The question was at which biaxial strain in its plane the ionisation energy of Hf2Pt2Se3S5 (single layer) reached 5.90 eV, within 0.01 eV. We answered it with PBE calculations in GPAW 26.7.0. The crystal structures had been relaxed with PBEsol before these calculations. We could run the calculations at 0, +0.75, +1.5 and +3 % and at no other settings.

The first run was at 0 %. It gave 5.62 eV. The first run had used the setting at one end of the range. Its result was too low. Only settings on one side were left. The next was +1.5 %. It gave 5.77 eV. From the last two runs, a straight line gave about +2.80 %. We took +3 %, the closest available. It gave 5.90 eV. This was within the tolerance. The search stopped.